ZnS (P3m1): the in-plane stress as a function of the biaxial strain in the (0001) plane

At which biaxial strain in the (0001) plane does the in-plane stress of ZnS (P3m1) reach 2.6 GPa, within 0.3 GPa? Calculations with PBE in VASP are used to find out. Runs can be performed at -2.4, -1.2, +1.2 and +2.4 % and at no other settings.

The search begins at -2.4 %, which gives -3.7 GPa. The value so far is too low. Since more stretching needs more tensile stress, the next setting is -1.2 %. It gives -1.8 GPa. By a linear estimate from the two most recent runs, the target lies at about +1.6 %. At +1.2 %, the nearest available setting, the result is 1.7 GPa. The direction was right and the step too short. At +2.4 %, further on, the value is 3.2 GPa. The target of 2.6 GPa falls between the results of the neighbouring settings +1.2 % and +2.4 %. Both results lie outside the tolerance, so no setting is found. Of the two, +2.4 % comes closest, with 3.2 GPa. Interpolating linearly gives about +1.9 %.